In this example we had 14 films that contain tantalum and wanted to find one with a surface energy of 1.239 J/m², within 0.080 J/m². We calculated the surface energy with MACE-MPA-0 in MACE 0.3.16, one candidate at a time.

The following table shows the mean nearest-neighbour distance for each candidate, taken from earlier calculations.

| candidate | crystal structure | film | mean nearest-neighbour distance (Å) |
|---|---|---|---|
| TaAl5Rh4(110) | P4/mmm | 4.2 Å | 2.56 |
| TaNiSi2(100) | Pmn2_1 | 6.1 Å | 2.39 |
| LaTaN2O(110) | Fmmm | 8.4 Å | 2.08 |
| Li2TaNbO6(010) | Amm2 | 6.6 Å | 1.90 |
| TaAgO3(11-20) | R-3c | 11.0 Å | 2.00 |
| Ta2WCN2(010) | Amm2 | 17.5 Å | 2.16 |
| TaSi3Ge2C2(11-20) | P3m1 | 8.4 Å | 2.03 |
| Ta5CoMo4(110) | P4/mmm | 6.8 Å | 2.71 |
| TaCo3(111) | Cu3Au type | 4.1 Å | 2.48 |
| Ta2AsP(010) | Imm2 | 10.2 Å | 2.52 |
| TaWSi2Ge2(010) | Amm2 | 9.3 Å | 2.61 |
| TaWMo(100) | Fmm2 | 7.9 Å | 2.66 |
| TaNbC2(110) | P4/mmm | 4.5 Å | 2.14 |
| ScTaO4(010) | P2/c | 17.0 Å | 1.95 |

Among films that contain tantalum, a larger mean nearest-neighbour distance had mostly gone together with a higher surface energy in earlier results. This pattern helped us decide which candidate to try.

1. Our first calculation was for TaSi3Ge2C2(11-20), which gave 0.889 J/m².
2. The result was below the target. We therefore picked TaNbC2(110), with a larger mean nearest-neighbour distance of 2.14 Å, and got 1.857 J/m².
3. A straight line through the last two results put the target at a mean nearest-neighbour distance of about 2.07 Å. Of the candidates left, LaTaN2O(110) came nearest (2.08 Å), and it gave 1.068 J/m².

After three runs, the search ended without finding the crystal. The results, together with the rule we followed, put its mean nearest-neighbour distance between 2.08 Å and 2.14 Å. None of the remaining candidates lay in that window. The nearest value we obtained was 1.068 J/m², for LaTaN2O(110).